# Which biaxial strain in the (001) plane gives the wanted volume per atom for Si2GeSnO8 (Pmmm)

The volume per atom of Si2GeSnO8 (Pmmm) should come to 9.88 Å³, within 0.02 Å³. I searched for the biaxial strain in the (001) plane that does this, using PBEsol in VASP. Keep in mind that the settings are limited to 0, +1, +2 and +3 %.

I began with a run at 0 %. It came out at 9.39 Å³.

The value is too low. From physics, stretching a crystal usually gives it more volume. So the next run uses +1 %. The result is 9.55 Å³.

A straight line through the two latest results hits the target near +3.1 %. The nearest setting is +3 %, and there the result was 9.87 Å³.

This lies within the tolerance of the target. The search took three runs.